Determination of the biaxial strain in the (001) plane at which Be2GeSnAs4 (I-4) attains a specified density

Calculations with WC, carried out in GPAW, were used to determine the biaxial strain in the (001) plane at which the density of Be2GeSnAs4 (I-4) equals 5.13 g/cm³ within 0.01 g/cm³. Results exist for the settings -1, 0, +1 and +2 % only. Intermediate settings were not computed.

A first calculation at 0 % gives 5.07 g/cm³. As stretching a crystal usually lowers its density, and the value obtained so far was too low, the search continued with −1 %. The result was 5.13 g/cm³. This value lies within the tolerance of the target, and the search stops after two runs.